The goal is a Debye temperature of 466 K for ZnS (zinc blende), within 20 K. The setting varied is the share of Zn replaced by Be. Calculations use PBEsol in VASP. The available settings are limited to 0, 25, 50, 75 and 100 %.

At 0 %, the first run gives 356 K. An extreme setting was used first. Its result is too low. This leaves the settings on one side only. The workflow selects 25 % from them and obtains 411 K. The linear estimate through the two latest points is 50 %. Rounded to an available setting, this is 50 %. The calculation there gives 477 K. The result matches the target of 466 K within the tolerance. No further runs are needed.